The search covers 12 crystals that contain sulfur, of which one with a density of 4.823 g/cm³, to within 0.100 g/cm³, is required. Each candidate is calculated individually with PBE in VASP.

The mean atomic mass of each candidate, already known, is listed in the following table.

```
candidate         structure  mean atomic mass (u)
CaIr2S4              I4/mmm                  79.0
ScSiS4               P6/mmm                  33.5
WS2                  rutile                  82.7
LiTaS3     cubic perovskite                  56.8
NaTlS2                P-4m2                  72.9
Zn4Se3S               P-43m                  66.3
LiHgS                P4/mmm                  79.9
Zr2BeS4                  Pm                  45.7
ZnCd5S6                P3m1                  68.3
Zr3SeS2              P6/mmm                  69.5
Se3S2                  R-3m                  60.2
Sr4LiS2                R-3m                  60.2
```

Earlier results for crystals that contain sulfur show that those with a higher mean atomic mass mostly have a higher density, and this guides the choice of candidates.

The first candidate is ScSiS4, for which the density comes out as 1.864 g/cm³.

Being too low, this value points to a crystal with a higher mean atomic mass. Se3S2, with 60.2 u, is calculated next and gives 4.878 g/cm³.

This crystal thus satisfies the criterion, and the search ends here.